# Finding the biaxial strain in the (0001) plane at which LuYO3 (P3m1) reaches a target minimum direct gap

Target: a minimum direct gap of 4.112 eV ± 0.006 eV for LuYO3 (P3m1). Runs with PBEsol in CP2K 2026.2 vary the biaxial strain in the (0001) plane until the target is met. Structure relaxation precedes these calculations and uses r2SCAN. Runs are possible only at -3, -2, -1 and 0 %.

Starting at 0 %, the calculation returns 3.986 eV. The opening run takes an extreme setting. Its value comes out too low, so only the settings on one side stay in play. Next is −2 %, which gives 4.065 eV. A straight line through the last two results puts the target at roughly −3.2 %. At −3 %, the nearest setting available, the value is 4.115 eV. That is within the tolerance. The search ends after three runs.